### Tuning the band gap of Li3AgBrCl3 (I4mm) through the strain along [110] under uniaxial stress

Using VASP at the PBE+D3(BJ) level, I search for the strain along [110] under uniaxial stress that brings the band gap of Li3AgBrCl3 (I4mm) to 2.35 eV, with a tolerance of 0.01 eV. All structures were relaxed with PBE prior to the calculations reported here. For this question I was limited to -2, -1, 0, +1 and +2 %.

I start at +2 % and obtain 2.21 eV.

My first result, obtained at one limit of the settings, was below the target. With only one direction left to explore, I ran +1 % next and obtained 2.29 eV.

A linear estimate from the last two points gives about +0.2 %. I therefore run at 0 %, the nearest available setting, and get 2.35 eV.

This matches the target of 2.35 eV within the tolerance, so I stopped the search after three runs.